Finding a crystal with a given bulk modulus among crystals with the zinc-blende structure

The search covers 12 crystals with the zinc-blende structure. The goal is a bulk modulus within 7 GPa of 58 GPa, computed with WC in SIESTA for one candidate after another. From earlier calculations, the candidates have the following formation energies:

\begin{tabular}{lr}
\hline
candidate & formation energy (eV/atom) \\
\hline
SiC & -0.27 \\
BeO & -2.81 \\
ZrAs & -0.41 \\
GaAs & -0.33 \\
InSb & -0.08 \\
GeSn & 0.02 \\
SiGe & 0.02 \\
MgO & -2.67 \\
ZnTe & -0.25 \\
BAs & -0.05 \\
AlAs & -0.48 \\
ZnO & -1.55 \\
\hline
\end{tabular}

Earlier results for crystals with the zinc-blende structure show that those with a higher formation energy mostly have a lower bulk modulus. This guides the choice. GaAs is calculated first and gives 69 GPa. The result lies above the target. A crystal with a higher formation energy comes next, ZnTe (-0.25 eV/atom), and gives 53 GPa. That matches the target of 58 GPa, and the search among the crystals stops here.